### Tuning the lattice parameter c of In2AsP (P-4m2) by share of In replaced by Pb

Calculations with LDA, run in VASP 6.6.1, were set up to find the share of In replaced by Pb at which the lattice parameter c of In2AsP (P-4m2) reached 12.02 Å, give or take 0.01 Å. Only a fixed set of settings was available for the simulations: 0, 6.25, 12.5 and 25 %.

Starting at 6.25 %, the calculation returned 11.89 Å. That was too low, and a single run could not show which way to go, so a second run followed at 12.5 %. It gave 11.96 Å. Since the last step had not gone far enough, a run at 25 % followed. It gave 12.02 Å. This result fell within the tolerance, so no further runs were needed. In all, the search took three runs.

The table below lists every run described above, in the order in which it was made.

| share replaced (%) | c (Å) |
|---|---|
| 6.25 | 11.89 |
| 12.5 | 11.96 |
| 25 | 12.02 |